# The maximum zone-centre phonon frequency without LO shift of crystals that contain zinc: locating a target value

The task is to find, among 8 crystals that contain zinc, a crystal whose maximum zone-centre phonon frequency without LO shift is 257.33 cm⁻¹. A deviation of 20.00 cm⁻¹ is allowed. The calculations use SevenNet-l3i5 in SevenNet 0.13.0, one crystal after another.

The table lists the bulk modulus for each candidate. These values come from earlier calculations.

<table>
<tr><th>candidate</th><th>bulk modulus (GPa)</th></tr>
<tr><td>Sc2ZnO4 (R3m)</td><td>148.85</td></tr>
<tr><td>Hf2ZnO5 (Cmcm)</td><td>150.31</td></tr>
<tr><td>ThZnSe3 (Cmcm)</td><td>67.52</td></tr>
<tr><td>ZnSiN2 (P3m1)</td><td>180.01</td></tr>
<tr><td>MgZn7Se8 (Pm)</td><td>54.48</td></tr>
<tr><td>MgZnSe2 (Cmmm)</td><td>45.14</td></tr>
<tr><td>MgZn13 (Fm-3c)</td><td>67.81</td></tr>
<tr><td>ZnSiO3 (R32)</td><td>202.08</td></tr>
</table>

Earlier results for crystals that contain zinc show that those with a higher bulk modulus mostly have a higher maximum zone-centre phonon frequency without LO shift. We use this to choose the next candidate.

Start with MgZn13. Its maximum zone-centre phonon frequency without LO shift is 202.23 cm⁻¹. The value falls short of the target. Next is Hf2ZnO5, with a higher bulk modulus, namely 150.31 GPa. The calculation gives 705.79 cm⁻¹. This is too high. So we pick a crystal with a lower bulk modulus: Sc2ZnO4, with 148.85 GPa. It gives 622.18 cm⁻¹. The results so far and the search rule place the wanted bulk modulus between 67.81 GPa and 148.85 GPa. None of the untried candidates has a bulk modulus in that range. The closest result was that of MgZn13, at 202.23 cm⁻¹. The search ends here after three runs.